The aim is to find, among 11 films with (010) faces, one with a density of states near the Fermi level of 0.828 states/eV per atom (tolerance 0.030 states/eV per atom). Candidates are calculated one by one using PBE in VASP.

The candidates and their mean nearest-neighbour distances, as obtained in earlier calculations, are as follows:

```
candidate     crystal structure                    film  mean nearest-neighbour distance (Å)
MoAsP(010)               Cmc2_1                  11.6 Å                               2.3906
TaNbMo2(010)                  –  9 Å, Nb at the surface                               2.7341
CoAgSi2(010)             Pmn2_1                  19.5 Å                               2.3556
InSb(010)                  Pmmn                  12.2 Å                               2.9765
HfTaSi(010)                Amm2                   5.3 Å                               2.6486
TaPO(010)                P2_1/c                   8.5 Å                               2.0766
Si5SnC2(010)                 Cm                   7.1 Å                               2.0130
VCrNi4(010)                   –  7 Å, Cr at the surface                               2.4643
CoNiSi2(010)             Pmn2_1                  10.4 Å                               2.2796
CrSb2(010)                 Pnnm                   3.4 Å                               2.8239
AgMo4(010)                 Fmmm                   6.6 Å                               2.6588
```

For films with (010) faces, earlier results link a larger mean nearest-neighbour distance to a higher density of states near the Fermi level in most cases, so candidates were chosen with this in mind.

CoNiSi2(010) is calculated first and gives 0.710 states/eV per atom. As the result falls short of the target, the next candidate has a larger mean nearest-neighbour distance. MoAsP(010) (2.3906 Å) yields 0.348 states/eV per atom. The result for MoAsP(010) moved away from the target, against the rule of thumb, so mean nearest-neighbour distance does not decide the matter on its own. The search continues. To bring the value up, a candidate with a larger mean nearest-neighbour distance is needed. CrSb2(010), whose mean nearest-neighbour distance is 2.8239 Å, gives 1.019 states/eV per atom. On a linear estimate the target corresponds to a mean nearest-neighbour distance of about 2.7006 Å. Among those left, TaNbMo2(010) lies closest with 2.7341 Å. Its result is 0.837 states/eV per atom. The result lies within the tolerance, which makes this the crystal being looked for.